Which of 13 crystals of space group Cmmm that contain molybdenum has a density of states near the Fermi level of 1.100 states/eV per atom, within 0.030 states/eV per atom? I calculated the density of states near the Fermi level with PBE in GPAW, one candidate at a time. Before choosing, it helps to look at the volume per atom of the candidates, which earlier calculations have already supplied. The table below gathers them.

\begin{tabular}{lr}
\hline
candidate & volume per atom (Å³) \\
\hline
HfMo & 18.43 \\
TaMo3 & 16.32 \\
TaMo5 & 16.12 \\
MoSiGe & 14.48 \\
TaMo & 16.89 \\
AlMo & 15.33 \\
VMo & 14.61 \\
NbMo & 16.75 \\
MoSnO4 & 12.13 \\
TiRu4Mo3 & 14.73 \\
AgMo3 & 16.21 \\
WMoSi2Ge2 & 14.53 \\
TaMoO4 & 12.01 \\
\hline
\end{tabular}

Earlier results offer a useful hint for crystals of space group Cmmm that contain molybdenum. Those with a larger volume per atom mostly also have a higher density of states near the Fermi level, so I chose with that in mind.

First up is TaMo5, with a density of states near the Fermi level of 0.539 states/eV per atom. The value is too low, so the next candidate has a larger volume per atom: HfMo, at 18.43 Å³, giving 1.090 states/eV per atom. So this is the crystal the search was meant to find.